Among 14 crystals that contain cadmium, I searched for one with a minimum direct gap of 2.817 eV, within 0.090 eV. The calculations used LAK in VASP, one candidate per run. Before these calculations, the structures were relaxed with r2SCAN.

This table lists the known mean atomic mass of every candidate.

```
candidate            mean atomic mass (u)
ZrCdCu2Se4 (I-42m)                   80.8
Cd2Pb3Se5 (C2/m)                    124.1
BaCd2P2 (P-3m1)                      84.8
MgCd2Te2Se (Cm)                      97.2
Li2Ta2CdO7 (I4/mmm)                  50.0
Mg2Cd3Te5 (R3m)                     102.4
Sc2CdO4 (spinel)                     38.0
BeCd4Te3Se2 (Cm)                     99.9
CaCd2P2 (P-3m1)                      65.4
Cd5Te4S (R3m)                       110.5
Ga2CdO4 (spinel)                     45.1
Mg2CdWO6 (Imm2)                      44.1
AlTlCdTe4 (I-4)                     122.0
AlGaCdTe4 (I-4)                     102.8
```

Earlier results for crystals that contain cadmium show that those with a higher mean atomic mass mostly have a smaller minimum direct gap. I used that to choose among the candidates.

The first candidate is Sc2CdO4. Its minimum direct gap comes out as 3.584 eV. That is too high. So the next candidate has a higher mean atomic mass: CaCd2P2, at 65.4 u. It gives 1.821 eV. The linear estimate from the last two results points to a mean atomic mass near 49.9 u. The closest remaining candidate is Li2Ta2CdO7, with 50.0 u. Its result is 3.129 eV. I stopped the search after three runs without a match. We were aiming for 2.817 eV. The results and the search rule put the wanted mean atomic mass between 50.0 u and 65.4 u. No candidate left untried has a mean atomic mass in that window. The closest was Li2Ta2CdO7, with 3.129 eV.